Question: which of 8 crystals that contain boron has a band gap of 0.4 eV, within 0.1 eV? Method: rev-vdW-DF2 in VASP, one candidate per run.

Earlier calculations give the formation energy of each candidate. They are listed below.

| candidate | structure | formation energy (eV/atom) |
|---|---|---|
| GaBSb2 | Aem2 | 0.4716 |
| B2SbP3 | Cmcm | 0.2684 |
| GaB7N8 | Imm2 | -0.9416 |
| InB5P6 | Amm2 | 0.2627 |
| AgAuB2C2 | P-3m1 | 0.3287 |
| InBN2 | Aem2 | -0.3505 |
| GaBAsP | R3m | -0.1123 |
| Ga5BN6 | P-62m | -0.3017 |

Among crystals that contain boron, those with a higher formation energy mostly have a smaller band gap. The search uses this as a guide.

The first run is for AgAuB2C2. Its band gap is 0.0 eV. The result is below the target. The next candidate should have a lower formation energy. GaBAsP, at -0.1123 eV/atom, gives 0.7 eV. The result is above the target. The next candidate should have a higher formation energy. InB5P6, at 0.2627 eV/atom, gives 0.0 eV. This search ends with no crystal found. It used three runs. The wanted formation energy is expected between -0.1123 eV/atom and 0.2627 eV/atom, based on the results and the search rule. The candidates not yet computed all fall outside that range. The best result is 0.7 eV, obtained for GaBAsP.